Target: a minimum direct gap of 0.446 eV ± 0.008 eV for GaInN2 (R-3m). The setting varied is strain along [0001] under uniaxial stress, and each run is a PBEsol calculation in VASP. The available settings are limited to 0, +1, +2 and +3 %.

The first run, at +1 %, gives 0.560 eV. Being too high, the first result leaves the direction open. A second run at 0 % returns 0.609 eV.

From a linear estimate the target should lie at roughly +3.3 %. The run is made at +3 %, the closest available setting, and returns 0.449 eV. That lies close enough to 0.446 eV, and the search stops after three runs.